# Screening crystals of space group C2/m for a given density

This section searches 12 crystals of space group C2/m for a density of 5.481 g/cm³, with a tolerance of 0.200 g/cm³. The density of each candidate is computed in turn with SIESTA at the AM05 level. The following table gives the known mean atomic mass of every candidate.

```
candidate	mean atomic mass (u)
Ge4Te2SeS	82.09
Zr2CN	52.12
Ti5Te8	96.93
TaNb3C2N2	63.96
LiAgF	44.60
Y2AlSi2Sn	63.28
Ba8Bi4NF	140.54
Hf5P5O2	89.94
Al2W3	121.10
Nb2O5	37.97
AgAsO2	53.70
InAuSb2	138.83
```

The choice was guided by earlier results for crystals of space group C2/m, in which a higher mean atomic mass mostly comes with a higher density. Starting with AgAsO2, the calculated density is 5.822 g/cm³. Since the value is too high, the next candidate should have a lower mean atomic mass. LiAgF (44.60 u) is chosen and gives 5.385 g/cm³. The result for LiAgF, 5.385 g/cm³, meets the target of 5.481 g/cm³. In total two runs were needed.